## Reaching a set Fermi velocity in HgSe (rock salt) by varying the pressure

I looked for the pressure at which the Fermi velocity of HgSe (rock salt) hits 6.2 ×10⁵ m/s (tolerance 0.1 ×10⁵ m/s), using optB88-vdW in Quantum ESPRESSO 7.5. Runs are only available at 0, 1.5, 3, 4.5 and 6 GPa.

A first run at 4.5 GPa gives 6.8 ×10⁵ m/s. Too high. With one point the direction is unclear, so a second run at 6 GPa gives 7.0 ×10⁵ m/s. A straight line through the last two runs reaches the target at about 0.0 GPa. The nearest available setting is 0 GPa, which gives 6.2 ×10⁵ m/s. That is close enough, so the search stops after three runs.

For reference, here are all the runs in the order they were made.

```
pressure (GPa),mean Fermi velocity (×10⁵ m/s)
4.5,6.8
6,7.0
0,6.2
```